Among 10 crystals of three elements, a crystal is sought whose shear modulus is 54.8 GPa, within 4.0 GPa. Each candidate is calculated in turn with PBE, using VASP.

From earlier calculations, the candidates have the following values of mean nearest-neighbour distance.

\begin{tabular}{lr}
\hline
candidate & mean nearest-neighbour distance (Å) \\
\hline
HfWC (P3m1) & 2.191 \\
Zn2AgAu (Heusler) & 2.755 \\
ZnPbCl6 (R-3) & 2.501 \\
GaIn3Br3 (Pm-3m) & 3.017 \\
Mg2TeS (P4/mmm) & 2.808 \\
Cs3IBr2 (P-6m2) & 3.750 \\
Cu6PdPt (Fm-3m) & 2.634 \\
TiNbH4 (P4/mmm) & 1.936 \\
AlCo2Cu (P4/mmm) & 2.463 \\
SiSn3O8 (R-3) & 1.922 \\
\hline
\end{tabular}

Previous calculations on crystals of three elements show a tendency for the shear modulus to be lower when the mean nearest-neighbour distance is larger, and this informs the selection.

For the first candidate, SiSn3O8, the shear modulus is found to be 107.7 GPa.

Since the result is too high, Cu6PdPt is chosen next for its larger mean nearest-neighbour distance of 2.634 Å. The result is 51.2 GPa.

This crystal is the one sought, and the search ends here.